A target mean nearest-neighbour distance sought within crystals that contain gold

The question addressed here is which of 12 crystals that contain gold reaches a mean nearest-neighbour distance of 2.11 Å, with a tolerance of 0.02 Å. It is answered by calculating the mean nearest-neighbour distance with PBEsol in GPAW, candidate by candidate.

The table below gives the known mean atomic mass for every candidate.

```
candidate           mean atomic mass (u)
Rb2GaAuH6 (Fm-3m)                   44.4
CdAu (Pmma)                        154.7
InNiAu (P6_3/mmc)                  123.5
GaAuTeS (Aem2)                     106.6
NiAuPd2Ge2 (P-6m2)                 102.3
ZnNiAuPd (F-43m)                   106.9
ZnNiAuRh (F-43m)                   106.0
AgAu4Sn (P-6m2)                    169.1
Mg6AgAu (P4/mmm)                    56.3
AlAuTe2 (I-42d)                    119.8
InCuAuSb (P3m1)                    124.3
In2AgAuSn6 (C2)                    124.7
```

Among crystals that contain gold, earlier results indicate that a higher mean atomic mass mostly goes with a larger mean nearest-neighbour distance. The choice of candidates follows this trend.

1. Calculated first, NiAuPd2Ge2 gives a mean nearest-neighbour distance of 2.54 Å.
2. With the value too high, Rb2GaAuH6 is chosen next for its lower mean atomic mass of 44.4 u. The calculation returns 2.11 Å.

This crystal therefore meets the target of 2.11 Å within the tolerance and is the one sought.